At which pressure does the lattice parameter c of NbN (WC type) come to 2.8626 Å, within 0.0010 Å? Calculations with r2SCAN, run in VASP 6.6.1, are used to settle this. The available settings are 0, 3, 6, 9 and 12 GPa, and runs at any other setting are not possible.

The initial run is made at 0 GPa and returns 2.8765 Å. It is known that pressure usually shortens the lattice parameters. With the value so far too high, the workflow continues on the side this indicates and calculates 3 GPa, which yields 2.8691 Å. The linear estimate from the last two runs is about 5.6 GPa. Taking the nearest available setting, 6 GPa, the calculation gives 2.8621 Å. With this, the target of 2.8626 Å is met within the tolerance, and no further runs are needed.